Among 11 crystals that contain palladium, a crystal with an elastic constant C12 of 68.32 GPa, within 2.00 GPa, is sought. Candidates are calculated one after another with rev-vdW-DF2, using CP2K. The volume per atom of each candidate is known from earlier calculations and is listed below.

| candidate | structure | volume per atom (Å³) |
|---|---|---|
| LiPd2Sb | Heusler | 16.474 |
| Pd3Sn | Cu3Au type | 16.615 |
| LaPd3 | Cu3Au type | 18.855 |
| LiPd2Sn | Heusler | 16.261 |
| YPd3 | Cu3Au type | 17.284 |
| PdPb | NiAs type | 23.327 |
| LuPd3 | Cu3Au type | 16.655 |
| Sc2ZnPd | Heusler | 18.145 |
| ZrPd3 | Cu3Au type | 16.071 |
| TaPd3 | Cu3Au type | 15.402 |
| Pd3Pb | Cu3Au type | 17.405 |

Earlier results for crystals that contain palladium show that those with a larger volume per atom mostly have a lower elastic constant C12. This guides the choice of candidates. Beginning with YPd3, the calculation yields an elastic constant C12 of 108.99 GPa. As the value is too high, a candidate with a larger volume per atom is selected, namely LaPd3, with 18.855 Å³. Its result is 88.92 GPa. To bring the result down, a candidate with a larger volume per atom is needed. The next calculation is for PdPb, with a volume per atom of 23.327 Å³, and gives 69.04 GPa. This satisfies the tolerance, so the crystal is the one sought. The search required three runs in total.